We are looking for a crystal among 13 crystals that contain aluminium with a band gap of 2.29 eV, give or take 0.20 eV. Each candidate is calculated in turn with HSE03 in VASP 6.6.1. Before these calculations, all structures were relaxed with PBEsol. The table below gives the mean atomic mass of each candidate, which is known beforehand.

```json
[
  {"candidate": "AlGaAg2S4 (I-4)", "mean atomic mass (u)": 55},
  {"candidate": "AlGaCu2O4 (P-3m1)", "mean atomic mass (u)": 36},
  {"candidate": "YAlN2 (P4/mmm)", "mean atomic mass (u)": 36},
  {"candidate": "Al4Sb2AsP (Pm)", "mean atomic mass (u)": 57},
  {"candidate": "ScAl2GaN4 (P3m1)", "mean atomic mass (u)": 28},
  {"candidate": "Ga3AlN4 (R-3m)", "mean atomic mass (u)": 37},
  {"candidate": "TiAlIrRu (P4mm)", "mean atomic mass (u)": 92},
  {"candidate": "AlIn2N3 (P3m1)", "mean atomic mass (u)": 50},
  {"candidate": "AlBAs2 (R3m)", "mean atomic mass (u)": 47},
  {"candidate": "AlIn2Sb2N (I-4m2)", "mean atomic mass (u)": 86},
  {"candidate": "Sc2AlN3 (P-3m1)", "mean atomic mass (u)": 26},
  {"candidate": "La2ScAlO6 (P4/mmm)", "mean atomic mass (u)": 45},
  {"candidate": "AlGa2InAs4 (P-4m2)", "mean atomic mass (u)": 73}
]
```

Earlier results for crystals that contain aluminium show that those with a higher mean atomic mass mostly have a smaller band gap. We use that to pick the next candidate.

1. The first candidate, ScAl2GaN4, gives 3.99 eV.
2. Too high, so the next candidate should have a higher mean atomic mass. We take AlGaAg2S4 (55 u) and get 2.45 eV.

The result falls inside the tolerance, so this crystal is the one we were after.